Using GPAW 26.7.0 at the PBE level, I search 12 crystals that contain oxygen for a density of states near the Fermi level of 0.33 states/eV per atom, with a tolerance of 0.02 states/eV per atom, calculating one candidate at a time. I start from the volume per atom values of the candidates, known from earlier calculations and collected in the following table.

```
candidate                  volume per atom (Å³)
InCuSO (Pmm2)                              17.8
MnFeO2 (I4_1/amd)                          10.5
BiSbO4 (P-4m2)                             13.3
CaCuTeO (Pmmm)                             23.2
NbO2 (P4_2/mnm)                            11.9
BaRuO3 (cubic perovskite)                  13.2
Ba2MgIrO6 (Fm-3m)                          13.6
KLaRu2O6 (P4/mmm)                          12.4
TaRuPb2O6 (Fm-3m)                          13.1
Ge4O5 (I4/m)                               14.8
La2AlRuO6 (C2/m)                           12.0
RuSnPb2O6 (I4/m)                           13.3
```

In earlier results for crystals that contain oxygen, candidates with a larger volume per atom mostly showed a lower density of states near the Fermi level. I choose the next candidate accordingly.

1. Ge4O5 is calculated first and gives 0.23 states/eV per atom.
2. Since the value is too low, the next candidate should have a smaller volume per atom. I take TaRuPb2O6 (13.1 Å³), which yields 0.34 states/eV per atom.

I therefore take this crystal as the one I was looking for, since its result meets the target within the tolerance. In total I made two runs.